Finding the biaxial strain in the (001) plane at which MgS (rock salt) reaches a target static permittivity

Target: a static permittivity of 15.43 for MgS (rock salt), within 0.10. Setting to vary: biaxial strain in the (001) plane. Each value is calculated with PBEsol in Quantum ESPRESSO 7.5. The available settings are -1.5, -0.75, 0, +0.75 and +1.5 %. No other values can be run.

Starting at -1.5 % gives 14.13. As the first run was made at an end of the range and fell short, there is just one direction left to explore. Trying 0 % gives 14.76. A straight line through the last two runs reaches the target at about +1.60 %. The nearest available setting is +1.5 %. It gives 16.44. Draw a straight line through the last two points. It hits the target near +0.60 %. The next run is at +0.75 % and gives 15.46. The result lies within the tolerance, so the search is over.